Our aim was to tune the biaxial strain in the (001) plane until the density of CaPd2As2 (I4/mmm) came within 0.010 g/cm³ of 7.339 g/cm³. All runs were done in VASP 6.6.1 with r2SCAN. The runs were limited to -4.5, -3, -1.5 and 0 %, so no other settings were available to us.

We started at 0 % and got 7.056 g/cm³. So far the value is too low. We know that stretching a crystal usually lowers its density, so the next step was −3 %, which gave 7.251 g/cm³. A straight line through the last two runs reaches the target at about −4.4 %. The nearest setting we can use is −4.5 %, and it gives 7.340 g/cm³. This meets the target of 7.339 g/cm³ within the tolerance, which ends the search.